## Selecting among crystals that contain carbon a crystal with a prescribed elastic constant C33

Among 13 crystals that contain carbon, one is sought whose elastic constant C33 equals 242.1 GPa within 20.0 GPa. The candidates are calculated one after the other with PET-OMat-S in UPET. Earlier calculations give the following values of formation energy for the candidates.

| candidate | structure | formation energy (eV/atom) |
|---|---|---|
| TaNb2C3 | P-3m1 | -0.56 |
| VSiC2 | R3m | 0.07 |
| MgSb2C2 | P-3m1 | 0.62 |
| Na2Zn2SeC | P4mm | -0.03 |
| TaNbVC3 | P3m1 | -0.52 |
| TaAl5Si2C4 | P-3m1 | 0.04 |
| Ti2SiC | R-3m | -0.74 |
| Li2YB2C | I4/mmm | -0.21 |
| TiWC2 | P3m1 | 0.04 |
| Nb4CN4 | I4/m | -0.80 |
| TiVSnC | P3m1 | 0.09 |
| TaNb3Mo2C3 | P3m1 | -0.41 |
| Ti4CN2 | I4/mmm | -1.36 |

Among crystals that contain carbon, the elastic constant C33 has in earlier results mostly fallen as the formation energy rises, and the search is guided accordingly. For Nb4CN4, the first candidate, the calculation gives 573.1 GPa. As the value exceeds the target, the next candidate should have a higher formation energy. This is VSiC2, at 0.07 eV/atom, which gives 380.1 GPa. The value is too high. Taking MgSb2C2 next, whose formation energy is 0.62 eV/atom and thus higher, gives 5.7 GPa. A straight line through the last two results puts the target at a formation energy of about 0.27 eV/atom. Of the crystals left, TiVSnC comes nearest, with 0.09 eV/atom. It gives 224.4 GPa. As this agrees with the target value of 242.1 GPa within the tolerance, this crystal is the one sought.